# Finding a chosen density in one of the crystals that contain nitrogen

Which of 14 crystals that contain nitrogen has a density of 7.92 g/cm³, within 0.30 g/cm³? The density is calculated for one candidate at a time, with PET-MAD-S 1.6 in UPET 0.3.1. Each candidate's mean atomic mass is known in advance:

```
candidate,structure,mean atomic mass (u)
Al4Sb2PN,R3m,49.6
Al2Ga2AsN3,Cm,38.8
GaAl3N4,Cc,25.8
VWN2,Amm2,65.7
ZrHfTaN3,P3m1,82.1
ScAl3N4,Cm,22.7
Ta2V3CN4,Cm,58.3
Sc2Nb2CN3,R-3m,41.2
ScGaIn2N4,I-4,50.0
Pd2BrN,P4_2,76.7
ZrHf3Nb2N6,P3m1,74.7
Al3Ga5N8,P1,33.9
TiWN,Cm,81.9
ZrHf2C2N,I4mm,81.0
```

Known trend for crystals that contain nitrogen: mean atomic mass and density mostly rise together. The choice of candidates follows this. ScGaIn2N4 is calculated first. It gives 5.85 g/cm³. Too low. So the next pick has a higher mean atomic mass. VWN2, with 65.7 u, gives 11.64 g/cm³. Linear estimate: mean atomic mass about 55.6 u. Closest left: Ta2V3CN4, at 58.3 u. Value: 10.04 g/cm³. End of search. The mean atomic mass of the wanted crystal should be between 50.0 u and 58.3 u. That estimate rests on the results and on the search rule. No untried candidate falls in this range. The closest result came from ScGaIn2N4: 5.85 g/cm³. Total: three runs.